**Finding the biaxial strain in the (0001) plane at which Rb4PdPtC4 (P-3m1) reaches a set mean nearest-neighbour distance**

Goal: a mean nearest-neighbour distance of 2.1731 Å for Rb4PdPtC4 (P-3m1), within 0.0040 Å, by adjusting the biaxial strain in the (0001) plane. All runs use PET-MAD-S 1.6 in UPET 0.3.1. The available settings are -3, -1.5, 0, +1.5 and +3 %. I cannot run the calculation at any other value.

The run at 0 % comes first and gives 2.1559 Å. At this point the result was too low. It is known that stretching a crystal usually moves its atoms apart, so the next run used +3 % and gave 2.1918 Å. Drawing a straight line through the last two points, I expect the target at about +1.4 %. The run at +1.5 %, the nearest setting, gives 2.1740 Å. That is within the tolerance, so the search stops here.